Searching among crystals of space group Fmmm for a crystal with a set Fermi velocity

I search 10 crystals of space group Fmmm for a Fermi velocity of 7.3 ×10⁵ m/s, within 0.2 ×10⁵ m/s, calculating each candidate in turn with PBE in VASP 6.6.1.

Earlier calculations provide the volume per atom for all candidates, as follows.

```json
[
  {"candidate": "TiMo2", "volume per atom (Å³)": 15.92},
  {"candidate": "Fe2Pd", "volume per atom (Å³)": 13.26},
  {"candidate": "FeMo2", "volume per atom (Å³)": 14.42},
  {"candidate": "Fe2Co", "volume per atom (Å³)": 11.49},
  {"candidate": "Fe2Ru", "volume per atom (Å³)": 12.72},
  {"candidate": "GeSn", "volume per atom (Å³)": 24.11},
  {"candidate": "NbW2", "volume per atom (Å³)": 16.67},
  {"candidate": "TiW2", "volume per atom (Å³)": 16.18},
  {"candidate": "Ta2Mo", "volume per atom (Å³)": 17.38},
  {"candidate": "TaNb2", "volume per atom (Å³)": 18.17}
]
```

I choose the next candidate using a trend seen earlier for crystals of space group Fmmm: where the volume per atom is larger, the Fermi velocity is mostly higher as well.

First I calculate Fe2Pd and get 3.3 ×10⁵ m/s.

The result is below the target. Next is TaNb2, with a larger volume per atom of 18.17 Å³, which gives 4.6 ×10⁵ m/s.

That is too low, so I take a crystal with a larger volume per atom next: GeSn, whose volume per atom is 24.11 Å³. It gives 8.8 ×10⁵ m/s.

After three runs, I stopped the search at this point. The results so far and the rule guiding the search place the wanted crystal at a volume per atom between 18.17 Å³ and 24.11 Å³, yet none of the candidates I have not tried falls in that interval. The closest result was that of GeSn, at 8.8 ×10⁵ m/s.